Using r2SCAN in VASP, the share of Cl replaced by I is varied until the mean nearest-neighbour distance of LiCl (rock salt) lies within 0.0200 Å of 2.5496 Å. Runs are possible at 0, 25, 50, 75 and 100 % only, so the answer has to be one of these settings.

At 75 %, the first run yields 2.9233 Å. This is too high, and one run does not show which way to go, so a second run is made at 100 %. It gives 3.0089 Å. The wrong direction was taken, so 50 %, on the other side, is tried next. It yields 2.7878 Å. Since the value moved toward the target without reaching it, the setting is pushed on to 25 %. The result is 2.7026 Å. That step was in the right direction yet too small. Going further, to 0 %, gives 2.5549 Å. Here the target of 2.5496 Å is met within the tolerance, after five runs in total.